This entry determines, by PBE calculations in the unnamed plane-wave code, the biaxial strain in the (010) plane at which ScGaO3 (Cm) attains a minimum direct gap of 2.89 eV within 0.01 eV. I can only run calculations at the following settings: -2.4, -1.6, -0.8 and 0 %.

Beginning with −2.4 %, I get 2.96 eV.

The first run used a setting at one end of the available range, and its result was too high. Only the settings on one side of it are left, so I run −0.8 % next. It gives 2.89 eV.

With this value inside the tolerance, the search is complete after two runs.